Screening films that contain indium for a crystal with a given ionisation energy

We search among 15 films that contain indium for a crystal with an ionisation energy of 4.35 eV, within 0.10 eV. We calculate the ionisation energy for one candidate at a time with PBE in SIESTA. Before computing these values, we optimize the structures with PBEsol.

For each candidate, the band gap is known from earlier calculations, as the following table shows.

```
candidate           crystal structure                    film  band gap (eV)
Al2Ga2InSb5(11-20)                R3m                   8.8 Å          0.727
Al2InN3(10-10)                      –  8 Å, In at the surface          0.606
GaInSbN(11-20)                    R3m                   3.9 Å          1.571
AlInCdO4(11-20)                   R3m                   8.3 Å          1.274
ScInN2(11-20)                    R-3m                   8.1 Å          0.000
YAlInN3(11-20)                   P3m1                   9.7 Å          0.534
Sc5InN6(100)                     C2/m                  14.3 Å          0.145
ScGa2InO6(10-10)                P-3m1                   5.7 Å          2.164
Al2GaIn2P5(11-20)                 R3m                   6.0 Å          0.569
InBP2(11-20)                      R3m                   5.4 Å          0.206
YAl2InN4(11-20)                   R3m                   4.7 Å          1.027
AlIn4As3P2(100)                    C2                  18.7 Å          1.000
AlGaIn3As5(11-20)                 R3m                   4.2 Å          1.714
Y2Sc2InN5(110)                   I4mm                   4.7 Å          0.674
Sc3AlInN5(110)                   I4mm                   4.5 Å          0.736
```

In earlier results for films that contain indium, crystals with a larger band gap mostly show a higher ionisation energy. The search relies on this trend.

The first candidate is Sc3AlInN5(110), whose ionisation energy comes out at 3.57 eV. The value falls short of the target. We therefore choose AlInCdO4(11-20), whose band gap is larger at 1.274 eV, and obtain 5.75 eV. A straight line through the last two results puts the target at a band gap of about 0.928 eV. Of the remaining candidates, AlIn4As3P2(100) comes closest (1.000 eV) and gives 4.30 eV. This makes it the crystal sought, and the search stops here.